To find a crystal among 14 crystals that contain indium with a band gap of 0.34 eV, within 0.06 eV, the candidates were calculated one by one with vdW-DF, using SIESTA 5.4.2. Prior to these calculations, PBEsol had been used to relax the crystal structures. The table below gives the mean atomic mass of every candidate, which was known beforehand.

```
candidate	mean atomic mass (u)
YAlIn2N4 (R3m)	50.19
Y2Sc3Al2InN8 (Pm)	37.09
ScInN2 (C2/m)	46.95
InAlN2 (P3m1)	42.45
AlInSe3 (C2/m)	75.74
YSc3Ga3In2P9 (P31m)	52.30
YScAlInN4 (Pm)	41.46
Ga2In2Sb2AsP (Cm)	89.81
In3Ag5Sb4 (Pmm2)	114.24
In2CuAuO4 (C2/m)	69.27
GaInAsN (P3m1)	68.37
Al3InO6 (R3)	29.18
NaInSe2 (R-3m)	73.94
InCoNi (P3m1)	77.48
```

Earlier results for crystals that contain indium showed that those with a higher mean atomic mass mostly had a smaller band gap, and this guided the choice of candidates.

The first candidate was Al3InO6, whose band gap came out as 3.91 eV. The value exceeded the target, and In3Ag5Sb4, whose mean atomic mass of 114.24 u was higher, was calculated next. It gave 0.00 eV. Since the result was too low, the next candidate was chosen with a lower mean atomic mass. This was Ga2In2Sb2AsP (89.81 u), which gave 0.00 eV. This was too low, so a crystal with a lower mean atomic mass was tried next: InCoNi, with a mean atomic mass of 77.48 u. It gave 0.00 eV. The value fell short of the target, and In2CuAuO4, whose mean atomic mass of 69.27 u was lower, was calculated next. It gave 0.31 eV. This crystal met the target within the tolerance, which concluded the search after five runs.